This entry seeks the strain along [100] under uniaxial stress at which Si2Ge (C2/m) has a density of 3.26 g/cm³. A deviation of 0.01 g/cm³ is accepted. The runs use PBE in GPAW. The permitted settings are -3, -1.5, 0, +1.5 and +3 %. Runs at other settings are not possible.

At -1.5 % the result is 3.34 g/cm³. It is known that stretching a crystal usually lowers its density. The value reached so far is too high. The next run therefore uses +1.5 %. Its result is 3.28 g/cm³.

By a linear estimate, the target lies near +2.5 %. The next run uses +3 %, which is nearest. It gives 3.26 g/cm³. This value counts as a match for the target of 3.26 g/cm³. The search ends here.